The runs below search for the share of Se replaced by S that gives GeSe2 (Fdd2) a formation energy of -0.3511 eV/atom, allowing 0.0060 eV/atom either way. They were done with PBEsol in the unnamed code. The data set contains runs for 0, 25, 41.7, 75 and 100 %, and for no other settings.

A first run is made at 41.7 %. It gives -0.2729 eV/atom. This is too high. With one run it is not yet clear which way to go, so a second run is made at 25 %. It gives -0.2536 eV/atom. That moved away from the target. The search therefore turns to 100 %, on the other side, which gives -0.3488 eV/atom. Since this falls within the tolerance, the search is complete.